The task is to find a crystal among 11 films with (11-20) faces whose ionisation energy is 6.048 eV. A deviation of 0.100 eV is allowed. We calculate one candidate after another with PBE in GPAW.

For each candidate, the band gap is already known from previous calculations. The table collects them.

| candidate | crystal structure | film | band gap (eV) |
|---|---|---|---|
| MgZnSeS(11-20) | P3m1 | 10.1 Å | 2.45 |
| Al2BiAs(11-20) | P3m1 | 8.6 Å | 1.03 |
| Cd2SeS(11-20) | P3m1 | 4.3 Å | 2.21 |
| Mg2ZnCdO4(11-20) | P3m1 | 8.4 Å | 1.59 |
| Si2GeSn(11-20) | R3m | 8.2 Å, H-capped | 1.13 |
| ScAgS2(11-20) | R3m | 5.6 Å | 1.60 |
| CaClF(11-20) | P6_3/mmc | 3.9 Å | 5.43 |
| MgCd3Te2Se2(11-20) | P3m1 | 11.3 Å | 1.39 |
| MnCdS2(11-20) | R3m | 6.1 Å | 0.29 |
| LiCl(11-20) | wurtzite | 11.8 Å | 5.87 |
| Al3As2P(11-20) | P3m1 | 6.0 Å | 0.36 |

Among films with (11-20) faces, a larger band gap mostly goes with a higher ionisation energy. This is known from earlier results. It guides the choice of candidates.

We begin with Mg2ZnCdO4(11-20), which gives 5.659 eV. Too low. We move to a larger band gap and choose Cd2SeS(11-20) (2.21 eV). The result is 6.030 eV. The tolerance is met. We have found the crystal we were looking for.